A search through sheets that contain iodine for a wanted value of electron affinity

Calculations with r2SCAN+rVV10 in VASP, one candidate at a time, are used to find which of 8 sheets that contain iodine has an electron affinity of 4.454 eV, within 0.030 eV. Before these calculations, the structures were relaxed with a different method, r2SCAN+D3(BJ).

From earlier calculations we already know the band gap of every candidate. These values are collected in the following table.

```
candidate          form  band gap (eV)
PbI2           3 layers           2.74
MgZnI4         2 layers           2.45
LaIO           2 layers           3.83
ZrIN           2 layers           1.71
InTeI      single layer           1.65
ThTe2I2        3 layers           1.22
SbAsI6     single layer           2.27
SnPbI6         2 layers           1.05
```

Earlier calculations on sheets that contain iodine show that the electron affinity mostly decreases as the band gap increases. This rule, which we apply only to sheets that contain iodine, guides the choice.

For the first candidate, MgZnI4, we obtain an electron affinity of 4.091 eV. Since the value is too low, we look for a smaller band gap. InTeI, at 1.65 eV, gives 4.432 eV. That matches the target of 4.454 eV, and the search is complete.